Which strain along [010] under uniaxial stress gives AlGa2N3 (Cmc2_1) a minimum direct gap of 2.444 eV, within 0.020 eV? Each run is a WC calculation in SIESTA 5.4.2. Only the settings 0, +1.2, +2.4 and +3.6 % are open for runs.

At 0 % the calculation gives 2.650 eV. First run at an extreme setting: the value is too high. All remaining settings lie on one side of it. Next is +2.4 %, with a result of 2.495 eV. From a linear estimate, the target lies at about +3.2 %. Running the nearest setting, +3.6 %: 2.407 eV. Result of the search: no suitable setting. The neighbouring settings +2.4 % and +3.6 % give results on either side of 2.444 eV, both outside the tolerance. +3.6 % comes closest, with 2.407 eV. On a straight line between the two results, 2.444 eV is reached at about +3.1 %.